We now ask which of 9 films that contain magnesium has an ionisation energy of 4.4 eV, within 0.1 eV, calculating the ionisation energy for one candidate at a time with PBEsol in VASP. The following table summarises the band gap for all candidates, as obtained in earlier calculations.

```
candidate       crystal structure                     film  band gap (eV)
MgHg2S3(11-20)               P3m1                    8.2 Å          1.329
Mg2ZnO3(001)                 C2/m                   11.3 Å          1.956
MgCd2S3(11-20)               P3m1                    6.1 Å          2.172
MgSiAs2(11-20)               P3m1                    4.0 Å          1.318
Mg3Zn2O5(010)                Immm                    8.5 Å          2.467
MgZn2N2(10-11)              P-3m1                   12.8 Å          0.344
Mg4CdO5(10-10)                  –  14 Å, Cd at the surface          1.506
MgZnSeS(11-20)               P3m1                    8.0 Å          2.585
MgCd2Se3(100)               I-4m2                   10.7 Å          1.599
```

Earlier results for films that contain magnesium show that those with a larger band gap mostly have a higher ionisation energy, and this guides our choice among the candidates.

1. The search opens with Mg4CdO5(10-10), whose calculated ionisation energy is 5.5 eV.
2. This is too high, so a crystal with a smaller band gap is chosen next: MgZn2N2(10-11), with a band gap of 0.344 eV. It gives 4.0 eV.
3. To raise the result, a candidate with a larger band gap is selected: MgSiAs2(11-20) (1.318 eV), giving 5.5 eV.

At this point the search can go no further. The rule we have followed, together with what the calculations have shown, puts the band gap of the wanted crystal somewhere between 0.344 eV and 1.318 eV, yet none of the remaining candidates lies there. Of everything computed in the three runs, the value for MgZn2N2(10-11) came closest, at 4.0 eV.